## Matching a wanted mean nearest-neighbour distance within a set of crystals that contain tantalum

Among 11 crystals that contain tantalum, we look for one whose mean nearest-neighbour distance is 2.191 Å, to within 0.020 Å. Each candidate is calculated separately with r2SCAN, using VASP. Below, the candidates are listed with their mean atomic mass, which we know beforehand.

```
candidate           mean atomic mass (u)
Ta4PtSnC4 (P3m1)                   108.6
TaSeN (C2/m)                        91.3
Ta4Cu3 (P6/mmm)                    130.6
TaWMo (Amm2)                       153.6
TiTaCoRu (P4mm)                     97.2
TaBe12 (I4/mmm)                     22.2
Ta4NbMo3C4 (Pm)                     96.0
TaPb2SbO6 (P4/mmm)                  81.3
TaTl3O4 (I-43m)                    107.3
TaCo4W (P-6m2)                     100.1
Ta3Nb3C2N (P3)                      95.5
```

In earlier results for crystals that contain tantalum, crystals whose mean atomic mass is higher mostly have a mean nearest-neighbour distance that is larger. This gives us a reasonable order in which to try the candidates.

We start the search with Ta4Cu3 and obtain 2.570 Å.

Since the value is too high, the next candidate should have a lower mean atomic mass. We take TaPb2SbO6, with 81.3 u, which gives 2.202 Å.

This is close enough to the target, so we have found the crystal in question.